Pressure needed for a chosen minimum direct gap in ZrTiO4 (P-4m2)

We look for the pressure at which ZrTiO4 (P-4m2) has a minimum direct gap of 3.959 eV. A deviation of up to 0.005 eV is accepted. Each run is a G0W0@PBE calculation with VASP. Structure relaxation was done separately, with PBEsol. Runs can be done at 0, 3, 6 and 12 GPa and nowhere else. Any answer has to come from one of these settings.

The first run, at 0 GPa, gives 3.939 eV. The opening run used one end of the settings. Its value is below what we want. Only the settings on one side can help now. With 3 GPa, the result is 3.962 eV. That is close enough to 3.959 eV. We stop after two runs.